Calculations with PW91 in SIESTA are used to identify which of 13 crystals that contain silicon reaches a longitudinal speed of sound of 4.5 km/s, within 0.2 km/s. The candidates are treated one at a time. For each candidate, the mean nearest-neighbour distance is already known from previous calculations:

```
candidate              mean nearest-neighbour distance (Å)
SiSn (zinc blende)                                   2.641
Mo3Si (Pm-3n)                                        2.534
PdSi (CsCl type)                                     2.670
MgSiN2 (I-42d)                                       1.858
MgSiAs2 (I-42d)                                      2.464
Si3Ge5 (P-43m)                                       2.451
RuSi (P2_13)                                         2.404
Ni3Si (Cu3Au type)                                   2.479
SiSn (wurtzite)                                      2.637
Ti2Pt2SiGe (P-4m2)                                   2.569
HfNiSi (half-Heusler)                                2.509
CrSi2 (P6_422)                                       2.479
Nb3Si (Pm-3n)                                        2.637
```

Earlier results for crystals that contain silicon show that those with a larger mean nearest-neighbour distance mostly have a lower longitudinal speed of sound, and this guides the choice among the candidates.

The first calculation, for Si3Ge5, yields 5.9 km/s.

With the value above the target, SiSn (wurtzite) is chosen for its larger mean nearest-neighbour distance of 2.637 Å. Its result is 4.9 km/s.

Since the value is too high, the next candidate should have a larger mean nearest-neighbour distance. PdSi, with 2.670 Å, gives 4.6 km/s.

The result identifies this crystal as the one sought, which concludes the search.